**Search over biaxial strain in the (001) plane for a prescribed density of YZn (CsCl type)**

At which biaxial strain in the (001) plane does the density of YZn (CsCl type) come to 5.52 g/cm³ within 0.01 g/cm³? This was determined from a series of r2SCAN calculations performed with the unnamed code. Runs are available at -2, -1, 0, +1 and +2 % and at no other settings.

A calculation at 0 % gives a value of 5.65 g/cm³. The current value is too high. As stretching a crystal usually lowers its density, the appropriate next setting is +1 %, and this yields 5.59 g/cm³.

A straight line through the last two runs reaches the target at about +2.2 %. The nearest available setting is +2 %, which gives 5.52 g/cm³. This meets the target within the tolerance, and the search is therefore complete.

A full record of the runs, in the order in which they were made, is given below.

```
strain (%)  density (g/cm³)
0                      5.65
1                      5.59
2                      5.52
```